### Mean nearest-neighbour distance of Ga5In3As8 (Cm) as a function of share of In replaced by Al

Calculations with LDA in CP2K 2026.2 are used to find the share of In replaced by Al at which Ga5In3As8 (Cm) has a mean nearest-neighbour distance of 2.4646 Å, within 0.0020 Å. Runs are possible only at the following settings: 0, 33.3, 66.7 and 100 %.

At 66.7 %, a value of 2.4405 Å is obtained in the first run. This is too low, and one run does not show which way to go, so a second run is made at 100 %. It gives 2.4341 Å. The search is reversed after a step in the wrong direction, and 33.3 % is calculated next, giving 2.4505 Å. The direction of the last step was correct, though not sufficient. At 0 %, further along, 2.4655 Å is obtained. This is within the tolerance, and the search ends after four runs.